Here is the search for an effective hole mass of 0.39 mₑ, within 0.02 mₑ, among 8 crystals of space group P3m1 that contain nitrogen. Each candidate was calculated in turn with AM05 in VASP.

I have listed the minimum direct gap for every candidate below, as known from earlier calculations.

| candidate | minimum direct gap (eV) |
|---|---|
| YAlInN3 | 1.913 |
| AlBN2 | 5.073 |
| GaBPN | 0.483 |
| AlGa2N3 | 2.393 |
| AlIn2N3 | 0.375 |
| Al4GaBN6 | 3.589 |
| YAl4BN6 | 2.091 |
| ScAl4BN6 | 2.360 |

Among crystals of space group P3m1 that contain nitrogen, a larger minimum direct gap has mostly gone with a larger effective hole mass in earlier results. That steered which candidate I picked next. I started with Al4GaBN6, which gave 0.85 mₑ. The value was above the target. Going to a smaller minimum direct gap meant GaBPN, at 0.483 eV, which gave 0.40 mₑ. Since this is within the tolerance, this crystal is the answer, found after two runs.